Among 16 crystals that contain lithium, we look for one with a volume per atom of 22.4 Å³ within 0.9 Å³, calculating candidates one at a time with PBEsol in VASP.

The table gives the known mean atomic mass of each candidate.

| candidate | mean atomic mass (u) |
|---|---|
| Li2Ag2TeSe (P4mm) | 73 |
| Li4BrCl3 (C2/m) | 27 |
| KLiTe2 (P6_3/mmc) | 75 |
| LiTa2InN4 (I-4m2) | 67 |
| LiGaO2 (P4/mmm) | 27 |
| LiIn2Pt (Heusler) | 108 |
| Na3LiI4 (Pm-3m) | 73 |
| Li3TiAl2O6 (C2/m) | 18 |
| Na2Li2SeO (R3m) | 26 |
| Li2TaVS6 (R3) | 44 |
| LiMg14SbO16 (P4/mmm) | 23 |
| LiAuSb (P4_222) | 109 |
| Li8WO6 (R-3) | 22 |
| LiMg (CsCl type) | 16 |
| Li3Al2As2 (C2/m) | 32 |
| Li4CrMoO8 (Amm2) | 22 |

Among crystals that contain lithium, a higher mean atomic mass has mostly gone with a larger volume per atom in earlier results. The choice is guided by this. The search begins with Li3Al2As2, with a volume per atom of 20.1 Å³. Being too low, the result calls for a higher mean atomic mass. Li2TaVS6, with 44 u, gives 17.6 Å³. Against the rule of thumb, Li2TaVS6 moved the result away from the target. The mean atomic mass is evidently not the only factor, and the search goes on. Being too low, the result calls for a higher mean atomic mass. LiTa2InN4, with 67 u, gives 10.5 Å³. The result for LiTa2InN4 runs against the rule of thumb and lies further from the target, so more than the mean atomic mass matters. We continue. A higher mean atomic mass should raise the result, so LiAuSb (109 u) is calculated next, giving 22.0 Å³. This result is within tolerance of the target, so this is the crystal sought.